Question: at which biaxial strain in the (110) plane does the density of LaNi2 (cubic Laves) reach 8.576 g/cm³, within 0.008 g/cm³? Calculations with PET-OMat-S in UPET answer it. Runs are possible only at -1, -0.5, 0, +0.5 and +1 %.

The first try uses 0 % and yields 8.600 g/cm³. The value so far is too high. Since stretching a crystal usually lowers its density, the next run uses +0.5 %. It gives 8.562 g/cm³. 0 % and +0.5 % sit next to each other in the list of settings. Their results enclose 8.576 g/cm³, but each misses it by more than the tolerance. The search stops here with +0.5 % as the closest, at 8.562 g/cm³. A straight line between the two points crosses the target near +0.32 %.